At what biaxial strain in the (0001) plane does the volume per atom of Ga3InSe4 (P3m1) come to 26.19 Å³, give or take 0.07 Å³? This search answers the question with PBE+D3(BJ) calculations run in the unnamed code. Runs are available at -2, -1, 0, +1 and +2 % and at no other settings.

The first run, at 0 %, gives 25.55 Å³. The value obtained so far is too low. Since stretching a crystal usually gives it more volume, the next run uses +1 %, which gives 25.89 Å³. Drawing a straight line through the last two points puts the target near +1.9 %. We run the closest available setting, +2 %, and obtain 26.23 Å³. With this result inside the tolerance, we stop after three runs.